The aim here is to find at which thickness of a film with (110) faces the mean nearest-neighbour distance of MgSe (zinc blende) comes to 2.515 Å, within 0.002 Å. I answer this with PET-OMAD-S calculations in UPET 0.3.1. Calculations can be carried out only at the following settings: 4.2, 8.4, 12.6 and 16.8 Å.

I began at 12.6 Å and obtained 2.530 Å.

The result is too high, but one point cannot show the direction of change, so I added a run at 16.8 Å. This gave 2.540 Å.

The last step moved the wrong way, so I next tried 8.4 Å, on the other side, which gave 2.515 Å.

With this value inside the tolerance, I stopped the search after three runs in total.